**A worked example: pressure and the lattice parameter c of Sr2HfTiO6 (P4/mmm)**

For Sr2HfTiO6 (P4/mmm), we look for the pressure that gives a lattice parameter c of 7.8766 Å (within 0.0080 Å). Calculations with PBEsol in VASP will tell us. Keep in mind that we cannot pick any setting we like. Runs exist for 0, 3, 6 and 12 GPa and nothing else.

Our starting point is 12 GPa. There the value is 7.8080 Å.
We are too low at the moment. Recall that pressure usually shortens the lattice parameters. This points us to 6 GPa, which gives 7.8798 Å.
This is close enough to the target of 7.8766 Å. We stop here.